## Searching crystals that contain sulfur for a target density

One candidate at a time, rev-vdW-DF2 calculations in VASP give the density of 12 crystals that contain sulfur, until one reaches 4.569 g/cm³ within 0.100 g/cm³.

The mean atomic mass of each candidate is already known and listed below.

| candidate | structure | mean atomic mass (u) |
|---|---|---|
| ZrMo2SnS8 | P2 | 54.86 |
| VReMo2S8 | Imm2 | 57.13 |
| ZrSn2Se4S2 | P3m1 | 78.74 |
| PtSnS4 | P3m1 | 73.67 |
| BiSb5Te3Se4S2 | P1 | 105.37 |
| CdSn3S4 | C2/m | 74.60 |
| TiS2 | CdI2 type | 37.33 |
| PtWSe2S2 | P3m1 | 100.16 |
| Ge4Se3S | R3m | 69.94 |
| Mo4Se3S5 | P3m1 | 65.08 |
| SeS2 | C2 | 47.70 |
| As4Te3S3 | Cm | 77.87 |

Within crystals that contain sulfur, earlier results link a higher mean atomic mass to a higher density in most cases. This points the search to the next candidate.

The first candidate is PtWSe2S2, with a density of 8.221 g/cm³. Too high. The next candidate should have a lower mean atomic mass, so we take SeS2 (47.70 u). Its result is 3.296 g/cm³. A straight line through the last two results puts the target at a mean atomic mass of about 61.26 u. Of the remaining candidates, Mo4Se3S5 comes nearest, with 65.08 u, and it gives 5.750 g/cm³. Based on a straight line through the last two values, the target lies at a mean atomic mass of approximately 56.72 u. The closest candidate not yet calculated is VReMo2S8, at 57.13 u, and its result is 5.417 g/cm³. Since the value exceeds the target, ZrMo2SnS8 follows, with a lower mean atomic mass of 54.86 u. It yields 4.518 g/cm³. After five runs, ZrMo2SnS8 gives 4.518 g/cm³ and meets the target.